## Finding the biaxial strain in the (100) plane at which Zr4Hf2C3N3 (C2/m) reaches a given strain normal to the plane

Our task is to locate the biaxial strain in the (100) plane that brings the strain normal to the plane of Zr4Hf2C3N3 (C2/m) to 1.4 %, within 0.1 %, by means of PBE calculations in VASP. Only the settings -2.4, -1.2, +1.2 and +2.4 % may be used for runs. Intermediate values are not accessible.

Starting at +2.4 %, we obtain −1.2 %. We know from physics that a crystal that is stretched in a plane usually gets thinner across it. With the present value too low, the appropriate next setting is −1.2 %, and the calculation there gives 0.7 %. Drawing a straight line through the two most recent points, we expect the target at roughly −2.5 %. The closest setting we can use is −2.4 %. It gives 1.4 %. This lies within the tolerance of the target, and the search ends here after three runs.

The runs described above are collected in the following table, in the order in which they were carried out.

```
strain (%)  normal strain (%)
2.4                      −1.2
−1.2                      0.7
−2.4                      1.4
```